Goal: a minimum direct gap of 0.97 eV, within 0.10 eV, among 11 crystals of three elements. One candidate per run, calculated with WC in Quantum ESPRESSO. The structures were relaxed beforehand with PBEsol.

Each candidate is listed with its known mean atomic mass:

| candidate | structure | mean atomic mass (u) |
|---|---|---|
| TaSbO4 | Pmn2_1 | 61.12 |
| Zn4TeS3 | P-4m2 | 60.66 |
| InTlS2 | R-3m | 95.83 |
| SrTiO3 | I4/mcm | 36.70 |
| LiNbO3 | R3c | 29.57 |
| Al3GaO6 | R-3 | 24.67 |
| Ta3NbO10 | Amm2 | 56.84 |
| ZrHfSe4 | P-4m2 | 97.60 |
| In2HgS4 | I-4 | 79.78 |
| Mg3ReH7 | P6_3/mmc | 24.20 |
| AlCuS2 | I-42d | 38.66 |

Earlier results for crystals of three elements indicate that those with a higher mean atomic mass mostly have a smaller minimum direct gap, and the search uses this. The first candidate is Ta3NbO10, with a minimum direct gap of 2.80 eV. To lower the result, InTlS2 is tried, with a higher mean atomic mass of 95.83 u. It gives 0.97 eV. The crystal therefore meets the target 0.97 eV, which completes the search.